The aim was to find the biaxial strain in the (0001) plane at which BP (wurtzite) attained an in-plane stress of 4.23 GPa within 0.40 GPa. Calculations were performed with PET-OMat-S in UPET. Only the settings -1, -0.5, +0.5 and +1 % were available for the calculations.

The starting point was −0.5 %, with a result of −2.22 GPa.

The value obtained so far was too low. Since more stretching needs more tensile stress, the search moved to +0.5 %, which gave 2.17 GPa.

A straight line through the last two runs reached the target at about +0.97 %. The nearest available setting, +1 %, gave 4.28 GPa.

The result was accordingly accepted as matching the target of 4.23 GPa, and the search was stopped.

For reference, the complete set of runs is tabulated below in the order of execution.

| strain (%) | in-plane stress (GPa) |
|---|---|
| −0.5 | −2.22 |
| 0.5 | 2.17 |
| 1 | 4.28 |